Which of 9 crystals of space group Pm that contain tellurium reaches a minimum direct gap of 0.688 eV, within 0.030 eV? To answer this, I computed the minimum direct gap of one candidate at a time with r2SCAN+D3(BJ) in GPAW 26.7.0.

From earlier calculations, I compiled the formation energy of all candidates, as listed below.

| candidate | formation energy (eV/atom) |
|---|---|
| Mo4Te3SeS4 | −0.73 |
| W2Mo2TeSe7 | −0.63 |
| GaIn3Te4 | −0.43 |
| Al8Te3Se3S2 | −0.69 |
| GaIn3TeSe3 | −0.59 |
| InBi2SbTe6 | −0.25 |
| Ga4Te3Se | −0.48 |
| GaIn7Te4Se4 | −0.53 |
| BiSbTe2Se | −0.25 |

For crystals of space group Pm that contain tellurium, previous results indicate that the minimum direct gap is mostly smaller when the formation energy is higher. This guided my selection. I began with GaIn7Te4Se4 and found a minimum direct gap of 0.489 eV. This is too low, so I turned to a crystal with a lower formation energy: W2Mo2TeSe7, whose formation energy is −0.63 eV/atom. It gave 1.243 eV. Drawing a straight line through the two most recent points, I expect the target at a formation energy of roughly −0.56 eV/atom. I therefore calculated GaIn3TeSe3, whose formation energy of −0.59 eV/atom is the closest left, and obtained 0.673 eV. This crystal is therefore the one I was looking for.